Selecting from crystals that contain sodium by formation energy

Which of the 13 crystals that contain sodium has a formation energy of -1.406 eV/atom, within 0.100 eV/atom? We calculate the formation energy of one candidate after another with SCAN in VASP 6.6.1. We begin from the volumes per atom obtained in earlier calculations, shown for each candidate in the table that follows.

```
candidate   structure  volume per atom (Å³)
Na2Li4HgPb     P4/mmm                 20.30
NaLiO        P6_3/mmc                 10.20
BaNa2SiS4       I-42m                 24.36
NaLiTa2O6          R3                 11.23
BaNa2SiTe4      I-42m                 34.92
NaMg14Ta        P-6m2                 22.10
NaTaO3            R3c                 11.76
Na2PbO2          C2/c                 18.96
NaPCO             R3m                 19.70
K3NaTe2         P-4m2                 42.05
Na2TeO3           P-3                 14.79
Na2PtF6         P-3m1                 11.98
NaRhO2           R-3m                 10.67
```

Earlier results for crystals that contain sodium show that those with a larger volume per atom mostly have a higher formation energy, and we use this to guide the choice of the next candidate.

The first candidate is Na2Li4HgPb, whose formation energy comes out at -0.328 eV/atom.

Since the result is above the target, we turn to a crystal with a smaller volume per atom, namely NaRhO2 (10.67 Å³). It gives -1.465 eV/atom.

The search is thus finished after two runs, since this crystal is the one we set out to find.